### Screening crystals of two elements for a wanted effective electron mass

Here there are 10 crystals of two elements, and the goal is the one whose effective electron mass comes to 0.82 mₑ, within 0.02 mₑ. Each candidate is calculated separately with PBE, using Elk. All crystal structures had been relaxed with PBEsol before these calculations were run.

The earlier calculations give us the minimum direct gap of every candidate, as the table shows:

```
candidate     structure  minimum direct gap (eV)
BeSe        zinc blende                    4.410
NaBr          rock salt                    4.234
K2Te       antifluorite                    2.356
RbBr          rock salt                    4.374
Na2Te      antifluorite                    2.114
HfO2           P4_2/nmc                    4.790
MgTe        zinc blende                    2.470
BP          zinc blende                    3.424
ZrO2           fluorite                    3.851
GaP         zinc blende                    1.895
```

We lean on earlier results for crystals of two elements here, which show that those with a larger minimum direct gap mostly also have a larger effective electron mass.

First up is Na2Te, which gives 0.22 mₑ. Since that is too low, HfO2, with a larger minimum direct gap of 4.790 eV, is next. Result: 0.82 mₑ. That matches the target of 0.82 mₑ, so this is the crystal the search was after.